At which biaxial strain in the (100) plane does the minimum direct gap of YBiSeO2 (Cmcm) come to 3.13 eV, within 0.01 eV? Calculations with TASK in VASP give the answer. All crystal structures were first relaxed with HSE06, and the calculations were then done on those structures. Keep in mind that runs exist for -1.2, 0, +1.2 and +2.4 % only.

A first calculation at 0 % yields 3.10 eV. Too low. Since one point says nothing about the direction, we make a second run at +1.2 %, which gives 2.98 eV. That moved away from the target, so we turn around and try -1.2 %, which gives 3.13 eV. This meets the target within the tolerance. In total the search took three runs.

All runs mentioned above appear in the table below, listed in the order in which they were made.

| strain (%) | minimum direct gap (eV) |
|---|---|
| 0 | 3.10 |
| 1.2 | 2.98 |
| -1.2 | 3.13 |